### Screening crystals that contain zinc for a target minimum direct gap

The question is which of 10 crystals that contain zinc has a minimum direct gap of 4.653 eV, within 0.100 eV. The minimum direct gap is calculated one candidate at a time with HSE06@PBE in GPAW 26.7.0. Before these calculations, all structures had been relaxed with PBEsol.

The following table gives the mean atomic mass of all candidates. These values were available before the search.

```
candidate   structure  mean atomic mass (u)
Mg3ZnO4          C2/m                  25.3
CdZnS2          P-6m2                  60.5
MgZnHg2Te4       Pmm2                 125.2
ZnPbS2            R3m                  84.2
Mg5ZnO6          P31m                  23.6
MgZn5S6          P3m1                  45.3
MgZn2O3         P-3m1                  33.8
CaZnO2       I4_1/amd                  34.4
Zn3TeSeS         Imm2                  72.5
ZnCdTeSe          R3m                  96.1
```

Among crystals that contain zinc, a higher mean atomic mass mostly goes with a smaller minimum direct gap. The search uses this rule to choose the next candidate.

The calculation for ZnPbS2 comes first. It yields 2.306 eV. Too low, so we move to a lower mean atomic mass. The candidate is MgZn2O3, at 33.8 u. The calculation yields 3.751 eV. This is too low. A crystal with a lower mean atomic mass is next: Mg5ZnO6, with 23.6 u. It gives 4.683 eV. This crystal fulfils the target of 4.653 eV. The search is complete.